I searched 9 point defects in crystals that contain molybdenum for a substitution energy of 1.16 eV, allowing 0.08 eV. The calculations were made with SevenNet-0 in SevenNet, one candidate after another.

The table below lists the change in volume per atom of each candidate, as known from earlier calculations.

| candidate | crystal structure | defect | change in volume (%) |
|---|---|---|---|
| Mo3Sn | Pm-3n | Bi-doped, cell of 32 atoms | 0.56 |
| InMo3Se3 | P6_3/m | Sb-doped, cell of 28 atoms | 1.33 |
| CrW2MoN4 | P-3m1 | Mn-doped, cell of 32 atoms | -1.05 |
| Al2WMo5 | P-4m2 | Ti-doped, cell of 32 atoms | 0.11 |
| Mo3Sb7 | Im-3m | Pb-doped, cell of 40 atoms | 0.84 |
| HfMoC | P3m1 | Zr-doped, cell of 27 atoms | 0.22 |
| MoN | P6_3/mmc | C-doped, cell of 32 atoms | 0.43 |
| NbCuWMo | F-43m | Fe-doped, cell of 32 atoms | 0.04 |
| ZrWMo2Si4 | Pmm2 | Ta-doped, cell of 32 atoms | 0.47 |

The search was guided by a trend seen in earlier results for point defects in crystals that contain molybdenum, namely that a larger change in volume per atom mostly comes with a higher substitution energy.

For C-doped MoN, the first candidate, the result was 0.40 eV.

To bring the value up, the next crystal needed a larger change in volume per atom. I took Pb-doped Mo3Sb7, with 0.84 %, and the result was 0.66 eV.

As the value was too low, I moved to Sb-doped InMo3Se3, whose change in volume per atom of 1.33 % is larger. It gave 1.21 eV.

This is the crystal sought. The search took three runs in total.